At which biaxial strain in the (0001) plane does the density of YNi4B (P6/mmm) reach 7.49 g/cm³, within 0.01 g/cm³? Calculations with SevenNet-l3i5 in SevenNet 0.13.0 answer this. Each candidate setting must come from this list: -0.5, 0, +0.5 and +1 %.

A first calculation at 0 % yields 7.45 g/cm³. The current value is too low. It is known that stretching a crystal usually lowers its density, so the search shifts to -0.5 % and finds 7.49 g/cm³. That meets the target of 7.49 g/cm³ within the tolerance, so no further runs are needed.